**The formation energy across crystals of space group Cm: looking for a given value**

Among 11 crystals of space group Cm, one with a formation energy of -0.3694 eV/atom is wanted. Results within 0.0200 eV/atom count as a match. The formation energy comes from PBE+D3 calculations in SIESTA, done for one candidate after another.

For each candidate, the volume per atom is already known from earlier work. The table shows these values.

| candidate | volume per atom (Å³) |
|---|---|
| Ga2In2Se3S | 27.3 |
| AlGaInSb3 | 31.8 |
| AlGaInP3 | 22.6 |
| In3Sb3Te4SeS4 | 27.9 |
| AlGa5N6 | 11.5 |
| Ga4SbAsP2 | 23.7 |
| AlGaInAs3 | 25.4 |
| MgZnSe2 | 24.9 |
| Sb4SeS5 | 25.4 |
| In3Sb3Te5SeS3 | 28.7 |
| AlGaInN3 | 12.6 |

Earlier results for crystals of space group Cm show a trend. Those with a larger volume per atom mostly have a higher formation energy. We use this to guide the choice.

1. I started with In3Sb3Te5SeS3. The calculation gives -0.3356 eV/atom.
2. This result is too high. So the next candidate should have a smaller volume per atom. I chose Ga2In2Se3S, with a volume per atom of 27.3 Å³. It gives -0.6060 eV/atom.
3. From the last two results, a straight line points to a volume per atom near 28.5 Å³. Among those left, In3Sb3Te4SeS4 has the closest value, 27.9 Å³. The calculation gives -0.3780 eV/atom.

The result lies within the tolerance. This crystal is the answer, found after three runs.